This part of the report searches for the strain along [100] under uniaxial stress that gives SiO2 (rutile) a c-axis lattice thermal conductivity at 300 K of 124.14 W/(m K), within 0.40 W/(m K), based on calculations with PBEsol in VASP. Only the settings -3, -2, -1 and 0 % were available for the runs.

I started with a run at 0 %, which gives 120.47 W/(m K). A value below the target was obtained in the first run, which used a setting at one end of the range. The search is therefore continued on the one remaining side, with -2 %. The result is 126.17 W/(m K). The last two runs give a straight line that meets the target at roughly -1.3 %, and the run at the closest available setting, -1 %, gives 123.89 W/(m K). That is within the tolerance, so this run concluded the search.